Choice of pressure for a target lattice parameter b in NaCrSe2 (C2/m)

Task: find the pressure that brings the lattice parameter b of NaCrSe2 (C2/m) to 3.7866 Å (tolerance 0.0030 Å). Method: PET-OMat-S, program: UPET. Admissible settings: 0, 1, 2 and 3 GPa. No intermediate values can be computed.

First run: 3 GPa, result 3.7276 Å. The current result is too low. It is known that pressure usually shortens the lattice parameters. The search therefore moves to 1 GPa, which yields 3.7640 Å. The linear estimate from the last two runs is about −0.2 GPa. The next run is at the nearest setting, 0 GPa, and gives 3.7846 Å. This meets the target: at 0 GPa, the value is 3.7846 Å. The search took three runs.

The table below collects every run described so far, in the sequence in which they were performed.

```json
[
  {"pressure (GPa)": 3, "b (Å)": 3.7276},
  {"pressure (GPa)": 1, "b (Å)": 3.7640},
  {"pressure (GPa)": 0, "b (Å)": 3.7846}
]
```